### What strain along [110] under uniaxial stress brings the volume per atom of Si7C (P-4m2) to a target value

At what strain along [110] under uniaxial stress does Si7C (P-4m2) get a volume per atom of 17.664 Å³, within 0.020 Å³? Calculations with MACE-MPA-0 in MACE 0.3.16 answer that. Settings other than -3, -1.5, 0, +1.5 and +3 % could not be run, so only those values are covered.

A first run at 0 % yields 17.490 Å³. The value so far is too low. Since stretching a crystal usually gives it more volume, the next setting to try is +3 %, which gave 17.675 Å³. That is within tolerance of the target, so the search stops here. By interpolation between the runs, the setting for exactly 17.664 Å³ is near +2.82 %.